The question was at which strain along [0001] under uniaxial stress the volume per atom of CuI (wurtzite) reached 29.90 Å³, within 0.01 Å³. I answered it with calculations using GFN1-xTB in tblite 0.8.0. The calculations could only be run at -0.8, 0, +0.8 and +1.6 %.

The starting point was -0.8 %, and the run there gave 29.63 Å³. With the result too low, I used the fact that stretching a crystal usually gives it more volume to pick the side of the next step. 0 % gave 29.73 Å³. The last two runs, joined by a straight line, pointed to about +1.36 %. The closest setting I could use was +1.6 %, and it gave 29.90 Å³. The result was within the tolerance, which ended the search after three runs.